## A wanted surface energy and where to find it among films with (11-20) faces

Among 12 films with (11-20) faces, we look for one whose surface energy equals 3.479 J/m² to within 0.070 J/m². The surface energy is calculated with PBEsol in VASP, one candidate after another. Each candidate's mean nearest-neighbour distance is already available from earlier calculations, and the table below sets these values out.

| candidate | crystal structure | film | mean nearest-neighbour distance (Å) |
|---|---|---|---|
| NbMoN2(11-20) | P-6m2 | 4.4 Å | 2.02 |
| CaAlCuSb2(11-20) | P3m1 | 6.6 Å | 2.69 |
| CaMn2P2(11-20) | P-3m1 | 7.5 Å | 2.35 |
| EuZn2AsP(11-20) | P3m1 | 6.1 Å | 2.50 |
| AlSb(11-20) | wurtzite | 10.9 Å | 2.65 |
| Mg3ZnSe4(11-20) | R-3m | 7.6 Å | 2.51 |
| KSn2AsBr2(11-20) | P-6m2 | 4.2 Å | 2.86 |
| Al4SbAs2P(11-20) | R3m | 10.2 Å | 2.44 |
| ZnCdTeSe(11-20) | R3m | 6.4 Å | 2.50 |
| MgZnO2(11-20) | R-3m | 6.0 Å | 2.00 |
| Ti2CN(11-20) | R-3m | 6.0 Å | 2.00 |
| CdPb(11-20) | R-3m | 6.8 Å | 2.99 |

For films with (11-20) faces, earlier results suggest that the mean nearest-neighbour distance and the surface energy tend to move in opposite directions: a larger mean nearest-neighbour distance mostly comes with a lower surface energy. This helps us choose among the candidates. The search opens with Al4SbAs2P(11-20), whose calculated surface energy is 0.703 J/m². As the last result is too low, we pick Ti2CN(11-20), whose mean nearest-neighbour distance of 2.00 Å is smaller, and find 3.467 J/m². With this result inside the tolerance, we have found the crystal we were looking for.